To find the pressure at which TaNbC2 (P-6m2) had a density of 11.849 g/cm³, within 0.030 g/cm³, a series of LDA calculations was run in Quantum ESPRESSO 7.5. Runs were possible at 0, 5, 10 and 20 GPa and at no intermediate or further settings.

The search began at 0 GPa, which gave 11.506 g/cm³. The value so far was too low. Since pressure raises the density, the next run used 5 GPa, which gave 11.671 g/cm³.

A straight line through the last two runs reached the target at about 10.4 GPa. The nearest available setting was 10 GPa, which gave 11.830 g/cm³. Since this fell within the tolerance, the search stopped after three runs.